Which biaxial strain in the (001) plane brings the band gap of MgGeN2 (Pna2_1) to 2.757 eV, within 0.009 eV, was established by successive PBE calculations with VASP 6.6.1. Calculations are available only at -2.25, -1.5, -0.75 and 0 %, so the search is confined to these settings.

The search begins at 0 %, where the value is 2.635 eV. With the first run placed at one end of the range of settings and its result too low, the remaining candidates all lay on one side, and the following run, at -1.5 %, gave 2.793 eV.

The target lies between the results at -1.5 % and 0 %, so the next calculation is made at -0.75 %, between them. It gives 2.756 eV. The result of 2.756 eV at -0.75 % lies within the tolerance, and the search ends after three runs. Exactly 2.757 eV would correspond, by interpolation between the runs, to roughly -0.770 %.